A crystal with a chosen elastic constant C11 among crystals that contain gallium

This search covers 10 crystals that contain gallium. The target elastic constant C11 is 149.4 GPa, within 9.0 GPa. Candidates are calculated one after the other with PBE in VASP.

Earlier calculations give the mean nearest-neighbour distance of each candidate. The table lists them.

```
candidate           mean nearest-neighbour distance (Å)
AlGa3P4 (P-4m2)                                  2.3823
GaN (rock salt)                                  2.1366
Ga2AgAu (Heusler)                                2.8661
Ba2TaGaO6 (P4/mmm)                               2.1593
GaIn2As3 (P3m1)                                  2.5841
ScGaIn2O6 (P-6m2)                                2.0594
Al2GaSbAs2 (I-4m2)                               2.5341
Ga7As2P5 (R3m)                                   2.3949
Ga2CdSe4 (I-4)                                   2.4893
AlGa2SbN2 (P3m1)                                 2.0752
```

Earlier results for crystals that contain gallium show a trend. Those with a larger mean nearest-neighbour distance mostly have a lower elastic constant C11. This guides the choice of candidates.

The search starts with GaN. Result: 313.1 GPa. The last result is too high, so the search moves to a larger mean nearest-neighbour distance. GaIn2As3 (2.5841 Å) gives 91.2 GPa. A straight line through the last two results puts the target at a mean nearest-neighbour distance of about 2.4667 Å. Of the candidates left, Ga2CdSe4 comes nearest with 2.4893 Å, and it gives 47.4 GPa. The result for Ga2CdSe4 moved away from the target. This goes against the rule of thumb. So the mean nearest-neighbour distance is not all that counts. The search goes on. As the result falls short of the target, the next candidate has a smaller mean nearest-neighbour distance. This is AlGa3P4, at 2.3823 Å, which gives 154.4 GPa. This crystal is the one sought. The search ends.